This search looks for the shear strain between [001] and [110] that brings the band gap of ZnS (zinc blende) to 3.229 eV, with a tolerance of 0.010 eV, using G0W0@PBE calculations run in VASP. Structural relaxation had been done separately, with PBEsol, prior to the calculations reported here. The available settings for this search are 0, +2.25, +4.5 and +6.75 %, so the answer has to be taken from these alone.

Starting at 0 %, we obtain 3.387 eV. The starting setting was at one end of the range, and the value it produced is too high. This leaves only settings on one side to try. We therefore continue with +2.25 %, which yields 3.316 eV.

Based on a linear estimate through the last two runs, the target should lie at about +5.0 %. At +4.5 %, the nearest available setting, the result is 3.225 eV. Since this matches the target of 3.229 eV within the tolerance, no further runs are needed.